There are 15 crystals that contain magnesium to choose from. The aim is a volume per atom of 32.9 Å³, within 0.8 Å³. Candidates are calculated one after the other with PBE in VASP.

The mean atomic mass requires no new calculation. The table shows it for every candidate.

| candidate | mean atomic mass (u) |
|---|---|
| CsSrMg6 (Amm2) | 46 |
| Mg2O (P4_2/mnm) | 22 |
| MgO (P6_3mc) | 20 |
| MgZn5O6 (P-4m2) | 37 |
| Mg8O7 (Imm2) | 20 |
| Mg2As (P4_2/nmc) | 41 |
| MgZr2N2 (P4/mmm) | 47 |
| Li3MgCl3 (Cmm2) | 22 |
| MgGeSb2 (P-4m2) | 85 |
| MgS (WC type) | 28 |
| Mg3Si (I4/mmm) | 25 |
| Mg3Co2C (P4/mmm) | 34 |
| MgZn4Te (F-43m) | 69 |
| Mg2O5 (I4/mmm) | 18 |
| MgS (CsCl type) | 28 |

Earlier results suggest a rule that holds for crystals that contain magnesium. Where the mean atomic mass is higher, the volume per atom is mostly larger as well. We follow this rule in choosing candidates.

The first candidate is Mg3Co2C. Its volume per atom comes out as 21.2 Å³.

The result lies below the target. We therefore turn to a crystal with a higher mean atomic mass: MgZn4Te, at 69 u. Its value is 19.0 Å³.

Against expectation, MgZn4Te moved away from the target. The mean atomic mass is a useful guide, but not a complete one. We proceed. Being below the target, this calls for a candidate with a higher mean atomic mass. MgGeSb2, at 85 u, gives 32.5 Å³.

The result matches the target of 32.9 Å³. This crystal is the one sought.